**Selecting a crystal with a prescribed volume per atom from crystals of three elements**

Which of 14 crystals of three elements has a volume per atom of 25.695 Å³, within 0.800 Å³? The volume per atom is calculated with PBE in VASP for one candidate at a time. The following table gives the known mean atomic mass of every candidate.

```
candidate  structure  mean atomic mass (u)
GaInBi2         R-3m                150.63
Mn3Zn2In      P4/mmm                 68.40
Ta3NbC4         C2/c                 85.47
Al2InAs3        Imm2                 65.59
CrMo5N6        P-3m1                 51.32
Ti2CN           R-3m                 30.44
GaInS3           R3c                 56.14
NbVCo6           R3m                 62.18
Ga4InN5          R3m                 46.37
K2SeBr6       I4/mmm                 70.73
NbAsI             Cm                 98.24
TiNbAl2       P4/mmm                 48.68
FeCo6Ni7      P4/mmm                 58.59
ScAl3O6           Cm                 22.19
```

Among crystals of three elements, a higher mean atomic mass mostly goes with a larger volume per atom, according to earlier results. The search makes use of this.

The search starts with CrMo5N6, whose volume per atom comes out as 9.771 Å³. Too low a value calls for a higher mean atomic mass, so NbAsI (98.24 u) follows. It gives 25.810 Å³. This crystal matches the target 25.695 Å³, so the search stops here after two runs.